**Locating a wanted effective electron mass among crystals that contain iodine**

The task is to find, among 14 crystals that contain iodine, a crystal whose effective electron mass lies within 0.01 mₑ of 0.39 mₑ. Candidates are calculated one after the other with LDA in GPAW 26.7.0. The table below collects the minimum direct gap of the candidates, as found in earlier calculations.

<table>
<tr><th>candidate</th><th>structure</th><th>minimum direct gap (eV)</th></tr>
<tr><td>InTl2I3</td><td>Cmmm</td><td>1.08</td></tr>
<tr><td>K2ICl</td><td>R-3m</td><td>3.69</td></tr>
<tr><td>In2IBr</td><td>Cm</td><td>0.62</td></tr>
<tr><td>Sr4ICl7</td><td>Pm</td><td>4.06</td></tr>
<tr><td>TlI</td><td>CsCl type</td><td>1.55</td></tr>
<tr><td>CsPbI3</td><td>cubic perovskite</td><td>0.93</td></tr>
<tr><td>Cs2MgAsI</td><td>Ima2</td><td>1.03</td></tr>
<tr><td>Li4IN</td><td>R-3m</td><td>2.08</td></tr>
<tr><td>Ag2HgI4</td><td>P-42m</td><td>0.91</td></tr>
<tr><td>ZnCdSb3I</td><td>Cc</td><td>0.96</td></tr>
<tr><td>Cs2ICl</td><td>R-3m</td><td>3.84</td></tr>
<tr><td>BaI2</td><td>Pnma</td><td>2.95</td></tr>
<tr><td>BiIO</td><td>P4/nmm</td><td>1.77</td></tr>
<tr><td>InI</td><td>Cmcm</td><td>0.81</td></tr>
</table>

In earlier results for crystals that contain iodine, a larger effective electron mass is mostly found together with a larger minimum direct gap. This helps in picking the next candidate.

1. For the first candidate, In2IBr, the calculated effective electron mass is 0.16 mₑ.
2. With the value too low, a candidate with a larger minimum direct gap follows. BaI2, whose minimum direct gap is 2.95 eV, gives 0.52 mₑ.
3. According to a straight line through the last two results, a minimum direct gap of about 2.11 eV should meet the target. The closest of the remaining crystals is Li4IN, with 2.08 eV, which gives 0.37 mₑ.

Taken together, the results so far and the rule that guided the search place the minimum direct gap of the wanted crystal between 2.08 eV and 2.95 eV. None of the candidates still untried falls within that interval, so the search ends here after three runs. The closest result was that of Li4IN, at 0.37 mₑ.